## Locating the pressure at which Ni2Ge (P6_3/mmc) attains a target volume per atom

This study identifies, by calculation, the pressure required for the volume per atom of Ni2Ge (P6_3/mmc) to equal 10.714 Å³ within 0.040 Å³. All runs use PBEsol as implemented in Quantum ESPRESSO 7.5. The search is restricted to the discrete settings 0, 5, 10, 15 and 20 GPa.

At 20 GPa, the first run returns 10.512 Å³. The result to date is too low. It is established that pressure lowers the volume per atom, so the search continues with 15 GPa, for which a value of 10.700 Å³ is obtained. The target is reproduced within the tolerance, and the search terminates at this point.